# Searching crystals that contain tellurium for a wanted density

The aim is to find, among 13 crystals that contain tellurium, a crystal whose density is 7.9 g/cm³ within 0.1 g/cm³. We calculate one candidate after another, using optB88-vdW in VASP.

For every candidate we already know the mean atomic mass, given in the following table.

| candidate | structure | mean atomic mass (u) |
|---|---|---|
| Li2Te | antifluorite | 47 |
| PbTe | rock salt | 167 |
| GeBi2Te4 | R3m | 143 |
| Sb2Te3 | R-3m | 125 |
| Al2CuAgTe4 | I-42m | 92 |
| Zn4TeSe3 | P-43m | 78 |
| LiGaTe2 | P-4m2 | 83 |
| InCuTe2 | I-42d | 108 |
| BTe | R-3m | 69 |
| K3NaTe2O8 | P-3m1 | 37 |
| Cu3SiTe | Pmmm | 69 |
| SnBiSbTe4 | R3m | 137 |
| ZnBeTe2 | Pmc2_1 | 82 |

To choose the next candidate, we rely on a trend seen in earlier results for crystals that contain tellurium: a higher mean atomic mass mostly comes with a higher density.

1. For the first candidate, Zn4TeSe3, the calculation gives 5.2 g/cm³.
2. That is too low, so next comes a crystal with a higher mean atomic mass: PbTe, whose mean atomic mass is 167 u. It gives 7.9 g/cm³.

So PbTe is the crystal we were looking for, with 7.9 g/cm³, found after two runs.